Selecting among crystals that contain selenium by maximum zone-centre phonon frequency without LO shift

Task: find which of 9 crystals that contain selenium has a maximum zone-centre phonon frequency without LO shift of 316.5 cm⁻¹, within 10.0 cm⁻¹. Maximum zone-centre phonon frequency without LO shift is calculated one candidate at a time with PET-OMAD-S+D3(BJ) in UPET.

Each candidate's mean atomic mass is known in advance:

| candidate | mean atomic mass (u) |
|---|---|
| W2Te3Se (P3m1) | 138.24 |
| Al4Te2SeS (Cm) | 59.27 |
| Zn3Te2Se (Imm2) | 88.39 |
| MgZnSe2 (R3m) | 61.91 |
| BiSbTe2Se (R3m) | 132.98 |
| Al2SeS (P-3m1) | 41.25 |
| Cd3TeSe2 (Cmc2_1) | 103.80 |
| Cd5Te2Se2S (R3m) | 100.73 |
| ZnCd3Se4 (Cm) | 89.81 |

For crystals that contain selenium, earlier results link a higher mean atomic mass to a lower maximum zone-centre phonon frequency without LO shift in most cases. This trend guides which candidate comes next.

Starting with Cd3TeSe2, the calculated maximum zone-centre phonon frequency without LO shift is 200.5 cm⁻¹. To raise the value, MgZnSe2 (mean atomic mass 61.91 u, so lower) is tried: 305.9 cm⁻¹. A straight line through the last two results puts the target at a mean atomic mass of about 57.70 u. Closest among those left is Al4Te2SeS (59.27 u), which gives 449.6 cm⁻¹. The results and the guiding rule place the required mean atomic mass between 59.27 u and 61.91 u, for a target of 316.5 cm⁻¹. No remaining candidate has a mean atomic mass in that range, so the search ends here. The nearest value obtained was 305.9 cm⁻¹, for MgZnSe2.